Using PBEsol in VASP, I searched for the biaxial strain in the (0001) plane at which the maximum atomic spin moment of MnPdBiSb (P3m1) equals 3.271 μB, within a tolerance of 0.009 μB. As it stands, we can compute results at -1.5, -0.75, 0, +0.75 and +1.5 % and at no other settings.

At 0 %, the first calculation gave 3.363 μB.

This value is too high. As one run does not show which way to go, I tried -1.5 % next, which gave 3.274 μB.

As this is within the tolerance, no further runs were needed. The search took two runs in total.